Screening crystals that contain manganese by maximum lasting d-shell moment

Looking among 13 crystals that contain manganese for a maximum lasting d-shell moment of 3.434 μB within 0.100 μB. Maximum lasting d-shell moment is calculated for one candidate at a time, with PBEsol+DMFT in w2dynamics 1.1.5 on the bands of Quantum ESPRESSO 7.5. Geometries come from an earlier relaxation with r2SCAN. DMFT describes the paramagnet at 600 K. The maximum instantaneous d-shell moment of each candidate is known from earlier calculations.

| candidate | max. instantaneous moment of a d shell (μB) |
|---|---|
| MnCo (CsCl type) | 3.5 |
| MnAlCdAgO4 (I-4) | 4.8 |
| MnCu3 (Cu3Au type) | 3.8 |
| Mn2Ga (I4/mmm) | 2.1 |
| MnAlNi2 (Heusler) | 3.6 |
| ScMnS2 (P4/mmm) | 4.2 |
| Mn2CdReGe2 (Cccm) | 3.4 |
| MnPtO2 (R-3m) | 4.0 |
| MnSi (CsCl type) | 1.8 |
| MnNi3 (I4/mmm) | 3.6 |
| TiV3Mn8 (P-4m2) | 2.0 |
| Mn3CdGe2 (P6/mmm) | 3.2 |
| MnInCo2 (Heusler) | 3.7 |

The choice is guided by earlier results for crystals that contain manganese: where the maximum instantaneous d-shell moment is larger, the maximum lasting d-shell moment is mostly larger.

1. Mn2CdReGe2 first: 3.126 μB.
2. The result is too low, so MnAlNi2 follows, its maximum instantaneous d-shell moment larger at 3.6 μB. Result 3.454 μB.

It is within tolerance, so this is the crystal sought.